Among 13 crystals of two elements, one is sought whose maximum zone-centre phonon frequency without LO shift equals 258.80 cm⁻¹ within 20.00 cm⁻¹. Each candidate is calculated in turn with LDA in VASP.

Each candidate's mean atomic mass is known beforehand and appears in the following table.

| candidate | structure | mean atomic mass (u) |
|---|---|---|
| YCd | CsCl type | 101 |
| GeC | rock salt | 42 |
| HfS | WC type | 105 |
| TiO2 | Pbcn | 27 |
| ZnO | wurtzite | 41 |
| PdTe | NiAs type | 117 |
| LaHg | CsCl type | 170 |
| CoS | NiAs type | 45 |
| TiMo2 | CdI2 type | 80 |
| Hf2Ag | I4/mmm | 155 |
| GeS | R3m | 52 |
| K2Se | antifluorite | 52 |
| In2Au | CdI2 type | 142 |

The choice is guided by earlier results for crystals of two elements, in which a higher mean atomic mass was mostly accompanied by a lower maximum zone-centre phonon frequency without LO shift.

The calculation for In2Au, the first candidate, gives 150.09 cm⁻¹. The result lies below the target, so the search turns to PdTe, whose mean atomic mass of 117 u is lower. Its calculated value is 191.41 cm⁻¹. The last two results, joined by a straight line, indicate a mean atomic mass of about 76 u. The next candidate is therefore TiMo2, whose mean atomic mass of 80 u is closest, and the calculation gives 259.29 cm⁻¹. This is close enough to the target of 258.80 cm⁻¹, and the search among the crystals ends here.